# Biaxial strain in the (10-10) plane as a route to a target mean nearest-neighbour distance in SiO2 (P6_222)

Calculations with PBE in Quantum ESPRESSO 7.5 serve to find the biaxial strain in the (10-10) plane that brings the mean nearest-neighbour distance of SiO2 (P6_222) to 1.6278 Å, to within 0.0008 Å. Calculations are available only at -2, -1, 0, +1 and +2 %, so the answer must be chosen from these settings.

A first calculation at −1 % yields 1.6166 Å.

The value so far is too low. Since stretching a crystal usually moves its atoms apart, the next run uses 0 %, which gives 1.6209 Å.

The last two points, joined by a straight line, meet the target at roughly +1.6 %. The closest available setting is +2 %, with a result of 1.6283 Å.

This meets the target of 1.6278 Å within the tolerance, and no further runs are needed.